Take GaSe (R3m). Which share of Se replaced by S gives it a lattice parameter a of 6.2167 Å, to within 0.0200 Å? We'll find out by running LDA in CP2K. We can't pick any setting we like. We can run at 0, 25, 50, 75 and 100 %, and only there.

First run: 0 %. Result: 6.4532 Å. The first run used the extreme setting. Its value came out too high. That leaves one direction. We try 25 % and get 6.3712 Å. A linear estimate from the last two runs says about 72 %. Closest available is 75 %. It gives 6.2110 Å. That is close enough to 6.2167 Å. The search is done after three runs.